# Finding a crystal with a set mean nearest-neighbour distance among crystals of space group Cmmm

One of 9 crystals of space group Cmmm is wanted whose mean nearest-neighbour distance is 2.5090 Å within 0.0100 Å. The mean nearest-neighbour distance comes from EAM runs in LAMMPS 22 Jul 2025, one crystal per run. Already available for every candidate is its mean atomic mass:

```
candidate	mean atomic mass (u)
WMo3	118
AuPt	196
TiW7	167
Fe4Co5Ni	58
Zr2Ag	97
FeNiPt2	126
CoCu	61
W2Mo	155
Fe3Ni2Pt	80
```

Earlier results for crystals of space group Cmmm show that those with a higher mean atomic mass mostly have a larger mean nearest-neighbour distance. This guides the choice of candidates.

First run: Fe4Co5Ni, giving 2.4452 Å. Since that is too low, CoCu, with a higher mean atomic mass of 61 u, is next. Result: 2.4766 Å. Too low, so next comes a crystal with a higher mean atomic mass: Fe3Ni2Pt, at 80 u. It gives 2.5023 Å. This crystal matches the target value 2.5090 Å, so the search stops after three runs.